The electron affinity of films with (001) faces and the search for a given value

I searched 11 films with (001) faces for an electron affinity of 4.97 eV, allowing 0.10 eV. The calculations were made with PBEsol in VASP, one candidate after another. The table below lists the band gap of each candidate, as known from earlier calculations.

```
candidate,crystal structure,film,band gap (eV)
BaI2(001),Pnma,5.3 Å,4.1
ScAlN2(001),I4_1/amd,6.3 Å,1.4
TiO2(001),–,"9 Å, O at the surface",2.6
Sc2SnO5(001),Cmcm,5.2 Å,2.9
RbReO4(001),I4_1/a,13.0 Å,4.2
Ge3Sn(001),C2/m,"7.1 Å, H-capped",0.9
ZrO2(001),I4_1/amd,13.3 Å,3.1
KI(001),rock salt,14.0 Å,4.0
Ag2CO3(001),P2_1/m,9.8 Å,1.2
Sb2O3(001),Pccn,10.8 Å,1.9
AgCl(001),–,"11 Å, Ag at the surface",0.9
```

In earlier results for films with (001) faces, the band gaps and electron affinities mostly move in opposite directions, a larger band gap going with a smaller electron affinity. I used this when choosing among the candidates.

The first candidate was BaI2(001), for which the electron affinity came out as 2.66 eV.

As the value was too low, I moved to Ag2CO3(001), whose band gap of 1.2 eV is smaller. It gave 5.00 eV.

The search can stop here, as this crystal matches the target value, 4.97 eV.